Aim: find which of 15 films that contain zinc reaches an electron affinity of 3.85 eV, give or take 0.04 eV. Method PBE, program VASP, one crystal at a time. Table of band gap for the candidates, taken from earlier calculations:

```
candidate          crystal structure                    film  band gap (eV)
MgZn3Te2S2(11-20)               P3m1                   6.3 Å            2.1
ZnCd2Te2S(010)                    Cm                   4.4 Å            2.1
CaZnF4(001)                   I4_1/a                  11.2 Å            4.9
Zn2Cd2HgS5(11-20)                R3m                   8.1 Å            1.5
ZnCdTe2(11-20)                  P3m1                   6.7 Å            1.9
Zn3HgS4(010)                      Cm                   9.8 Å            1.8
Mg2ZnCdO4(110)                  P4mm                  11.1 Å            0.9
Zn5Te3Se2(11-20)                 R3m                   6.4 Å            1.8
Zn4CdTeS4(11-20)                 R3m                   8.0 Å            1.7
ZnAs(010)                       Pbca                  11.0 Å            0.7
ZnAlInO4(11-20)                  R3m                   6.6 Å            1.7
Zn4CdS5(100)                   I-4m2                   5.9 Å            2.0
Zn2TeSe(110)                       –  9 Å, Se at the surface            1.3
Zn2CdSe3(010)                   Imm2                  18.7 Å            1.2
TiZnO3(11-20)                    R3c                   5.1 Å            2.7
```

Earlier results for films that contain zinc show that those with a larger band gap mostly have a smaller electron affinity. I use this to choose the next candidate.

Run 1 is ZnCd2Te2S(010), giving 3.46 eV.

Below target, so I go to Zn2CdSe3(010), with a smaller band gap of 1.2 eV, and get 4.50 eV.

That is above the target. I move to a larger band gap and take Zn4CdS5(100) (2.0 eV), which gives 3.83 eV.

This crystal meets the target of 3.85 eV, and the search is over.